**Screening crystals that contain hafnium by formation energy**

The aim is a crystal with a formation energy of -1.3337 eV/atom, within 0.0700 eV/atom, chosen from 10 crystals that contain hafnium. Candidates are calculated one by one with r2SCAN+SOC in the unnamed plane-wave code.

I already know the mean atomic mass of all candidates. Here it is:

| candidate | structure | mean atomic mass (u) |
|---|---|---|
| Hf6Ta | I4/mmm | 178.8 |
| HfTa | Cmmm | 179.7 |
| Hf2TiCN2 | I4/mmm | 74.1 |
| HfTaCN | R3m | 96.4 |
| HfTaWC3 | Imm2 | 96.6 |
| YHfC2 | R-3m | 72.9 |
| ZrHfMoN3 | P3m1 | 67.9 |
| HfZn3Al2Ga | C2/m | 71.2 |
| Hf2TaC3 | I4/mmm | 95.7 |
| ZrHf2VN4 | P3m1 | 69.4 |

Earlier results for crystals that contain hafnium show that those with a higher mean atomic mass mostly have a higher formation energy. I use this to guide my choice.

1. I start with HfZn3Al2Ga, whose formation energy comes out at -0.1701 eV/atom.
2. That is too high, so I turn to a crystal with a lower mean atomic mass: ZrHfMoN3, at 67.9 u. It gives -1.3398 eV/atom.

This is close enough to the target of -1.3337 eV/atom, so I stop here with this crystal after two runs.